### Target electron affinity for CdCl2 (single layer): scan of biaxial strain in its plane

Sought: the biaxial strain in its plane at which CdCl2 (single layer) has an electron affinity of 3.775 eV, within 0.009 eV. Calculations with LAK in VASP 6.6.1. The available settings are limited to -0.8, 0, +0.8 and +1.6 %.

At 0 %: 3.832 eV. Too high, direction unknown from one run. Second run at +1.6 % gives 3.955 eV. The last two runs, joined by a straight line, put the target near -0.74 %. At -0.8 %, the closest setting available: 3.775 eV. The search is complete after three runs, as this result lies within tolerance.